**The strain along [111] under uniaxial stress at which HgTe (zinc blende) reaches a target density**

We search for the strain along [111] under uniaxial stress that sets the density of HgTe (zinc blende) to 7.92 g/cm³ within 0.01 g/cm³. Each run uses SG4 in VASP 6.6.1. Calculations are available only at -1, 0, +1 and +2 %.

The initial setting is 0 %. It yields 7.88 g/cm³. The result to date is too low. The next step follows from the fact that stretching a crystal usually lowers its density. Setting -1 % gives 7.92 g/cm³. This is within the tolerance, so no further run is needed.